### Selecting the biaxial strain in the (001) plane for a given mean nearest-neighbour distance in InNi2Sn (Heusler)

This section seeks the biaxial strain in the (001) plane for which InNi2Sn (Heusler) attains a mean nearest-neighbour distance of 2.7560 Å, allowing a deviation of 0.0010 Å. The mean nearest-neighbour distance is calculated with PBE using Quantum ESPRESSO 7.5. Runs were possible at -2, -1, 0, +1 and +2 % only, and the discussion below is confined to these settings.

The search begins at 0 %, where the result is 2.7416 Å. At +1 %, the calculation gives 2.7482 Å. This setting was selected because the preceding value was too low and because stretching a crystal usually moves its atoms apart.

A linear estimate based on the last two runs places the target near +2.2 %. The closest setting that can be used is +2 %, and there the result is 2.7561 Å. This is sufficiently close to the target value of 2.7560 Å, and the search ends here.